We want the pressure at which GaInSbAs (Cm) has a lattice parameter a of 14.38 Å, to within 0.01 Å. To find it we run r2SCAN in VASP at several settings. Runs are possible only at 0, 0.5, 1, 1.5 and 2 GPa.

At 2 GPa the result is 14.22 Å. The value so far is too low. Since pressure usually shortens the lattice parameters, the next setting to try is 1.5 GPa, which gives 14.26 Å. A linear estimate from the last two runs points to about 0.00 GPa. We run at the closest available setting, 0 GPa, and get 14.37 Å. This is close enough to the target of 14.38 Å, and the search stops after three runs.

All runs from the steps above are gathered here in order of execution.

\begin{tabular}{lr}
\hline
pressure (GPa) & a (Å) \\
\hline
2 & 14.22 \\
1.5 & 14.26 \\
0 & 14.37 \\
\hline
\end{tabular}